The task is to find, among 12 crystals of space group Pmmm, one with a density of 16.11 g/cm³ (within 0.40 g/cm³). Candidates are calculated one by one using optB88-vdW in VASP 6.6.1. The mean atomic mass of every candidate is already known and listed below.

```
candidate  mean atomic mass (u)
Cu3SiTe                   69.26
ZnSnB4                    37.89
TaVW2                    149.89
CoNiPt2                  126.95
FeNiPt2                  126.17
NiPdPt2                  138.82
Cu3GeTe                   78.17
ZrTaSiGe                  93.22
TaW2Mo                   161.15
TiTaW2                   149.12
Ti2SiGe                   49.11
AlCuAgPt                  98.37
```

Among crystals of space group Pmmm, a higher mean atomic mass has mostly gone with a higher density in earlier results. That guides the choice here.

First up is FeNiPt2, with a density of 15.29 g/cm³. That is below the target. A crystal with a higher mean atomic mass should help, so NiPdPt2 (138.82 u) is next, giving 15.87 g/cm³. That matches 16.11 g/cm³ within the tolerance, so this is our crystal.